At which share of S replaced by Se does the density of ZnHgTeS (Cm) come to 6.355 g/cm³, within 0.010 g/cm³? I answered this with PBE calculations in VASP 6.6.1. The settings are limited to 0, 25, 50, 75 and 100 %, so any run has to use one of them.

The first run, at 100 %, gave 6.536 g/cm³. Starting from the extreme setting gave a result above the target, so there was only one direction left to go. I moved to 50 %, and the result was 6.426 g/cm³. A straight line through the last two runs reaches the target at about 18 %. The nearest setting available is 25 %, and it gave 6.360 g/cm³. Since this lies within the tolerance, no further runs were needed. The search took three runs in total.